Search for a specified maximum gap near the Fermi level among point defects in crystals that contain silicon

Which of 10 point defects in crystals that contain silicon has a maximum gap near the Fermi level of 1.1 eV, to within 0.1 eV? To answer this, the maximum gap near the Fermi level is calculated for individual candidates in turn, using PBEsol in CP2K 2026.2. Values of the change in volume per atom from earlier calculations are available for all candidates and are tabulated below.

```
candidate   crystal structure                      defect  change in volume (%)
VCoSi            half-Heusler                      25% Pd                   5.2
TiSiC2                 P6_3mc                      25% Sb                   6.8
Si5SnC6                  P3m1                       5% Ga                   0.7
SiGe3O8                  P2/m                    6.25% Cl                  10.6
ZrSiGeSnO8                 Pm                     12.5% N                   1.9
Si7Sn                   P-4m2                    3.57% Ga                   0.4
Si7Ge                      Pm   P-doped, cell of 32 atoms                  -0.4
SiGe              zinc blende                    6.25% Ga                   0.3
SnSiO4                   Cmmm                     12.5% N                   1.8
Si4Ge5Sn                   Cm  Al-doped, cell of 30 atoms                   0.6
```

For point defects in crystals that contain silicon, earlier results indicate that the maximum gap near the Fermi level is mostly larger where the change in volume per atom is larger. This trend is used to select the next candidate. Starting with P-doped Si7Ge, the calculation yields a maximum gap near the Fermi level of 0.3 eV. With the result too low, a candidate with a larger change in volume per atom is selected, namely SiGe3O8 with 6.25% Cl at 10.6 %. It yields 1.1 eV. This is the crystal in question, and no further candidates are examined.